This search asks at which biaxial strain in the (001) plane the density of states near the Fermi level of NaLiPd6 (C2/m) reaches 1.191 states/eV per atom, within 0.003 states/eV per atom. PBEsol calculations in VASP 6.6.1 answer it. A run is possible at -2, -1, 0, +1 and +2 %, and at no setting in between or beyond.

Starting at 0 %, the calculation gives 1.161 states/eV per atom.

That is too low, and one run does not show which way to go, so a second run follows at -1 %. It gives 1.183 states/eV per atom.

The direction is right but the step is too small. A run further on, at -2 %, gives 1.196 states/eV per atom.

Between -2 % and -1 % the result passes the target of 1.191 states/eV per atom, but both values stay outside the tolerance and no further setting is available. The best result is 1.196 states/eV per atom, at -2 %. A straight line through the two results reaches the target at about -1.6 %.

The table below lists every run described above, in the order we made them.

```json
[
  {"strain (%)": 0, "DOS within 0.2 eV of the Fermi level (states/eV per atom)": 1.161},
  {"strain (%)": -1, "DOS within 0.2 eV of the Fermi level (states/eV per atom)": 1.183},
  {"strain (%)": -2, "DOS within 0.2 eV of the Fermi level (states/eV per atom)": 1.196}
]
```